Which of 11 crystals that contain indium has a Young's modulus of 89.2 GPa, give or take 5.0 GPa? To answer this, we calculate the Young's modulus of one candidate after another, using PBE in VASP.

From earlier calculations we know the mean nearest-neighbour distance of each candidate, and these values are collected in the table that follows.

| candidate | structure | mean nearest-neighbour distance (Å) |
|---|---|---|
| Al2InSb3 | Imm2 | 2.7208 |
| ScAlIn2N4 | Cm | 2.0204 |
| ScInN2 | C2/m | 2.2801 |
| GaIn2Sb2P | P3m1 | 2.6491 |
| ScAl2InN4 | P3m1 | 1.9734 |
| LaIn2Sn | P4/mmm | 3.3462 |
| GaInBiAs | Pmm2 | 2.6602 |
| Na3In | Fm-3m | 3.3888 |
| NaInO | P4/mmm | 2.3081 |
| GaIn3S6 | R3 | 2.5253 |
| AlIn4SbP4 | Cm | 2.5358 |

Among crystals that contain indium, earlier results show that the Young's modulus is mostly lower when the mean nearest-neighbour distance is larger, which gives us a sensible order in which to test the candidates. The calculation for GaInBiAs, our first candidate, yields 50.3 GPa. Too low. A crystal with a smaller mean nearest-neighbour distance should bring us closer, so we try GaIn3S6 with 2.5253 Å, which gives 61.0 GPa. A straight line through the last two results puts the target at a mean nearest-neighbour distance of about 2.1698 Å. Of the candidates left, ScInN2 is closest, at 2.2801 Å. It gives 269.4 GPa. Too high. A crystal with a larger mean nearest-neighbour distance should bring us closer, so we try NaInO with 2.3081 Å, which gives 80.4 GPa. At this point the search comes to an end without finding the crystal it was meant to find. What we have learned so far, together with the guiding rule, narrows the expected mean nearest-neighbour distance to the range from 2.2801 Å to 2.3081 Å, but no candidate left untried has a value in that range. Of all the crystals computed, NaInO came closest, with 80.4 GPa.